## Matching a wanted electronic permittivity within crystals of three elements

I looked for a crystal among 10 crystals of three elements whose electronic permittivity is 4.619 to within 0.100, computing one at a time with PBEsol in VASP 6.6.1. The minimum direct gap of every candidate is already known from previous calculations:

| candidate | structure | minimum direct gap (eV) |
|---|---|---|
| SrHfO3 | P4mm | 4.0 |
| HfSn3O8 | P2 | 2.3 |
| NaSrP | half-Heusler | 1.8 |
| ZnIn2S4 | I-4 | 1.5 |
| Sc3GaN4 | P-6m2 | 1.3 |
| MgZn2Se3 | P3m1 | 1.4 |
| InPO4 | P3_121 | 3.2 |
| Sc3GaN4 | P-43m | 1.9 |
| LuTaO4 | P2/c | 4.3 |
| K2PtBr4 | P4/mmm | 1.4 |

For crystals of three elements, previous calculations show minimum direct gap and electronic permittivity mostly moving in opposite directions: a larger minimum direct gap, a lower electronic permittivity. The choice follows from that.

The first candidate is Sc3GaN4 (P-43m), with an electronic permittivity of 6.703.

Above the target. A larger minimum direct gap is tried with SrHfO3 (4.0 eV), which gives 4.418.

Fell short. Next, InPO4, whose minimum direct gap is smaller at 3.2 eV, gives 2.977.

InPO4 breaks the rule of thumb and moves away from the target. The minimum direct gap isn't everything. As the value fell short of the target, HfSn3O8, whose minimum direct gap is smaller at 2.3 eV, was calculated next and gave 4.629.

That is the one, so no further candidates need to be checked.